# Identification of a crystal with a given maximum zone-centre phonon frequency without LO shift among crystals that contain titanium

It was to be determined which of 12 crystals that contain titanium has a maximum zone-centre phonon frequency without LO shift of 336.8 cm⁻¹ within 20.0 cm⁻¹. Candidates were calculated one after the other using the unnamed code at the r2SCAN level. The table below gives the mean nearest-neighbour distance of each candidate, as obtained in earlier calculations.

```
candidate      structure  mean nearest-neighbour distance (Å)
TiAlPt2             P4mm                                2.583
TiPtSn      half-Heusler                                2.680
TiAlCuW            F-43m                                2.670
TiAl           CsCl type                                2.747
Ti3W5                R32                                2.593
TiWSi2             P-6m2                                2.577
LaTiPt2          Heusler                                2.987
Mg2TiGeO6           C2/m                                1.942
HfTiN2              Pmmn                                2.161
SrTiSnPbO6          Pmm2                                2.070
ZrTiCo2As2         P-4m2                                2.453
Ti3N2O3             Cmcm                                1.956
```

In earlier results for crystals that contain titanium, candidates with a larger mean nearest-neighbour distance mostly showed a lower maximum zone-centre phonon frequency without LO shift. The search is directed accordingly. Mg2TiGeO6 was calculated first, yielding a maximum zone-centre phonon frequency without LO shift of 729.8 cm⁻¹. A result above the target was obtained, so TiWSi2 was selected, having a larger mean nearest-neighbour distance of 2.577 Å. The calculation gave 425.1 cm⁻¹. A linear estimate from the last two results placed the target at a mean nearest-neighbour distance of about 2.761 Å. The nearest candidate left was TiAl (2.747 Å), which gave 329.6 cm⁻¹. This crystal meets the tolerance and is recorded as the result of the search, which required three runs.